The search covers 10 crystals of space group Pmm2, with the goal of a minimum direct gap of 1.26 eV within 0.09 eV. One candidate at a time is calculated with PBEsol, run in VASP.

Earlier calculations provide the formation energy for every candidate. These values are collected in the following table.

| candidate | formation energy (eV/atom) |
|---|---|
| Sr2ScTaO6 | -3.2444 |
| Al5InSb6 | -0.0997 |
| RbScSeO | -1.9354 |
| ScZr2AuO6 | -2.6810 |
| Mg8Te7Se | -0.8637 |
| CaZnAsI | -0.7147 |
| Al5InP6 | -0.5060 |
| LaNbPb2O6 | -2.2622 |
| CaHf2PbO6 | -3.0241 |
| Ba2SrZr3O9 | -3.4041 |

Among crystals of space group Pmm2, a higher formation energy has mostly gone together with a smaller minimum direct gap in earlier results, and the search uses this as a guide.

We begin with Sr2ScTaO6, for which the calculation gives 1.46 eV.

The value is above the target. The next candidate therefore has a higher formation energy: CaHf2PbO6, at -3.0241 eV/atom, gives 3.25 eV.

The calculation for CaHf2PbO6 did not follow the rule of thumb, as its result lies further from the target. The formation energy is thus only a rough guide, and the search proceeds. As the result exceeds the target, we turn to a crystal with a higher formation energy, namely Al5InP6 (-0.5060 eV/atom), which yields 1.28 eV.

This is the crystal the search was looking for, so no further candidates need to be checked.